Using r2SCAN+D3(BJ) in the unnamed code, I calculate the volume per atom of 10 crystals that contain carbon one at a time until one gives 38.0 Å³ within 0.8 Å³.

Below, the candidates are listed with their known mean atomic mass.

```json
[
  {"candidate": "HC5SIO", "structure": "P2_1/c", "mean atomic mass (u)": 26.2},
  {"candidate": "PdH12C12N2Cl4", "structure": "P-1", "mean atomic mass (u)": 14.0},
  {"candidate": "AgCNO", "structure": "Cm", "mean atomic mass (u)": 37.5},
  {"candidate": "Se2C", "structure": "rutile", "mean atomic mass (u)": 56.7},
  {"candidate": "CCl4", "structure": "C2/c", "mean atomic mass (u)": 30.8},
  {"candidate": "CBr4", "structure": "C2/c", "mean atomic mass (u)": 66.3},
  {"candidate": "SiC", "structure": "NiAs type", "mean atomic mass (u)": 20.0},
  {"candidate": "ScC", "structure": "rock salt", "mean atomic mass (u)": 28.5},
  {"candidate": "PtH12C12N2Cl4", "structure": "P-1", "mean atomic mass (u)": 16.8},
  {"candidate": "CI4", "structure": "C2/c", "mean atomic mass (u)": 103.9}
]
```

For crystals that contain carbon, a higher mean atomic mass has mostly gone with a larger volume per atom in earlier results, and this guided my choice. The first candidate is SiC, with a volume per atom of 8.2 Å³. Since the value is below the target, I choose CBr4, whose mean atomic mass is higher at 66.3 u. Its result is 29.8 Å³. Too low, so next comes CI4 with a higher mean atomic mass of 103.9 u, giving 38.5 Å³. It matches the target of 38.0 Å³, so the search ends with this crystal.